**Controlling the band gap of Ca2PI (R-3m) through the share of P replaced by As**

Which share of P replaced by As brings the band gap of Ca2PI (R-3m) to 1.449 eV, within 0.005 eV, was established by successive LDA calculations with FLEUR. All calculations start from geometries that had been relaxed with PBEsol. Calculations are available only at 0, 33.3, 66.7 and 100 %, so the search is confined to these settings.

Starting at 33.3 %, the calculation gives 1.408 eV. Since the value falls short of the target and one run gives no indication of direction, the next calculation is placed at 100 %, yielding 1.343 eV. The value moved away from the target, and the search therefore turns to 0 %, on the opposite side, yielding 1.446 eV. This lies within the tolerance, and the search ended there.